Finding the biaxial strain in the (0001) plane at which AlCuO2 (P6_3/mmc) reaches a target minimum direct gap

This search varies the biaxial strain in the (0001) plane for AlCuO2 (P6_3/mmc) until its minimum direct gap comes within 0.006 eV of 2.511 eV. Each run uses PBE in FLEUR. These calculations use structures relaxed earlier with PBEsol. Runs are possible only at -1.2, 0, +1.2 and +2.4 %.

A run at +1.2 % opens the search with 2.587 eV. This exceeds the target, but one result cannot say which way to move. A second run at -1.2 % gives 2.511 eV. This lies within the tolerance, so the search ends after two runs.